**Finding the right biaxial strain in the plane normal to [001] for a chosen pressure in PtSe2 (CdI2 type)**

At which biaxial strain in the plane normal to [001] does the pressure of PtSe2 (CdI2 type) reach 3.5 GPa, to within 0.3 GPa? Calculations with r2SCAN+rVV10 in the unnamed plane-wave code can answer that. The search is confined to -3.33, -1.85, -0.74, +0.55, +1.31, +2.21 and +2.29 %, as these are the only settings at which runs can be made.

The first run, at +2.29 %, gives -2.6 GPa. The result so far is too low, and physics points the way: stretching a crystal lowers the pressure in it. Moving accordingly to +1.31 % gives -1.5 GPa. A linear estimate puts the target at about -3.145 %. With -3.33 % as the closest available setting, the calculation returns 3.5 GPa. This lands close enough to the target of 3.5 GPa, and the search stops there.